We search among 12 indium-doped crystals for one with a maximum gap near the Fermi level of 0.651 eV within 0.100 eV, computing one candidate at a time with PBE in the unnamed code. The following table gives the distance to the site's neighbours of the candidates, as obtained in earlier calculations.

```
candidate,crystal structure,defect,mean distance to neighbours (Å)
Mg2SiGeO6,R3,"In-doped, cell of 40 atoms",2.132
Si3Ge2,C2/m,"In-doped, cell of 40 atoms",2.576
SiGeSn2O8,Cmm2,"In-doped, cell of 48 atoms",2.130
SrTiO3,R3m,"In-doped, cell of 35 atoms",2.120
AlN,wurtzite,"In-doped, cell of 48 atoms",2.121
CdBr2,–,"In-doped, sheet, cell of 36 atoms",2.945
Si4SnC5,I-4m2,"In-doped, cell of 50 atoms",2.182
Si3Ge3N8,Cc,"In-doped, cell of 28 atoms",2.068
CaHgGeSe3,P-6,"In-doped, cell of 36 atoms",2.531
WS2,–,"In-doped, sheet, cell of 36 atoms",2.610
MgGa2O4,Imma,"In-doped, cell of 56 atoms",2.065
Mg2SnO4,Imma,"In-doped, cell of 28 atoms",2.178
```

Among indium-doped crystals, a larger distance to the site's neighbours has mostly gone together with a smaller maximum gap near the Fermi level in earlier results, and the search makes use of this. We start with In-doped MgGa2O4. The calculation gives 2.351 eV. Too high. Next comes In-doped CaHgGeSe3, with a larger distance to the site's neighbours of 2.531 Å. We obtain 0.632 eV. This crystal is the one the search looks for, and the search ends after two runs.